We sought, among 12 crystals that contain molybdenum, a crystal with a transverse speed of sound of 2.292 km/s to within 0.060 km/s. Candidates were calculated one after another with PET-MAD-S 1.6 using UPET.

The following table gives the known mean atomic mass of each candidate.

| candidate | structure | mean atomic mass (u) |
|---|---|---|
| TaWMoN3 | Amm2 | 83.8 |
| NbMoCN | R3m | 53.7 |
| W3MoO12 | P4/mmm | 52.5 |
| TiMo2 | I4/mmm | 79.9 |
| VMoC | I-4m2 | 53.0 |
| WMoSO3 | Amm2 | 60.0 |
| HfTiMo2N4 | P2/m | 59.3 |
| Nb3Mo3C2N4 | P-3m1 | 53.9 |
| TiNb2MoN4 | P3m1 | 48.2 |
| AgPtW3Mo3 | Pmmm | 142.8 |
| RuMoN2 | R-3m | 56.3 |
| Ti2Mo2CN | Imm2 | 52.3 |

Earlier results establish a tendency within crystals that contain molybdenum: those with a higher mean atomic mass mostly have a lower transverse speed of sound. The candidates were chosen with this in mind.

We began with Ti2Mo2CN, for which the transverse speed of sound is 3.609 km/s. To lower the result, we selected a crystal with a higher mean atomic mass: TaWMoN3, at 83.8 u. Its calculation yields 3.198 km/s. With the value above the target, the search moved to AgPtW3Mo3, a crystal with a higher mean atomic mass (142.8 u), which gives 2.279 km/s. This crystal thus satisfies the target of 2.292 km/s within the tolerance and is the one sought.